We want the density of HfGe2N4 (Cc) to come to 7.60 g/cm³, give or take 0.01 g/cm³, by changing the biaxial strain in the (100) plane. Each run is a calculation with PBEsol in the unnamed code. Only the following settings are available for runs: 0, +0.5, +1 and +1.5 %.

At 0 %, the starting point, the result is 7.71 g/cm³. The value so far is too high. Since stretching a crystal usually lowers its density, the next setting should be +1 %. The run at +1 % gives 7.60 g/cm³. We have reached the target of 7.60 g/cm³ within the tolerance, which ends the search.